A target effective hole mass among crystals of two elements

We searched 13 crystals of two elements for one with an effective hole mass of 0.7 mₑ, within 0.1 mₑ, computing the effective hole mass of each candidate in turn with PBE+D4 in VASP 6.6.1.

The minimum direct gap of every candidate is available from earlier calculations and is collected here.

| candidate | minimum direct gap (eV) |
|---|---|
| CdTe (zinc blende) | 0.7 |
| BP (zinc blende) | 3.4 |
| MgO (rock salt) | 4.7 |
| GaP (wurtzite) | 1.4 |
| AlAs (zinc blende) | 2.0 |
| BeTe (zinc blende) | 3.6 |
| BeS (zinc blende) | 5.6 |
| HgS (P3_221) | 1.3 |
| MgH2 (rutile) | 4.6 |
| AlN (wurtzite) | 4.3 |
| AlP (zinc blende) | 3.4 |
| ZnTe (zinc blende) | 1.3 |
| CaS (rock salt) | 3.1 |

For crystals of two elements, earlier results show a larger effective hole mass mostly where the minimum direct gap is larger, so this trend guides the search.

1. The search began with AlP, with a result of 0.4 mₑ.
2. The result is under the target, so the next choice was MgO, with its larger minimum direct gap of 4.7 eV. It gives 0.9 mₑ.
3. The last two results, taken on a straight line, call for a minimum direct gap near 4.2 eV, and the best match remaining, AlN with 4.3 eV, gives 0.7 mₑ.

This is within the tolerance, so the crystal sought has been found after three runs.